## Tuning the lattice parameter a of WMo3Se2S6 (Cm) by pressure

The goal is a lattice parameter a of 24.58 Å for WMo3Se2S6 (Cm), within 0.06 Å. The setting varied is the pressure. Calculations use PBE+D3(BJ) in VASP. The available settings are limited to 0, 1.5, 3 and 6 GPa.

At 0 GPa, the first run gives 25.17 Å. The current value is too high. It is known that pressure usually shortens the lattice parameters. The search therefore moves to 3 GPa, which gives 24.44 Å. Since the target lies between the values at 0 GPa and 3 GPa, the search narrows to that range. The next setting is 1.5 GPa. It gives 24.74 Å. The target of 24.58 Å lies between the results for 1.5 GPa and 3 GPa. These two settings are neighbours in the available range. Neither result is within the tolerance. The closest is 3 GPa, with 24.44 Å. A straight line between the two results reaches the target at about 2.3 GPa.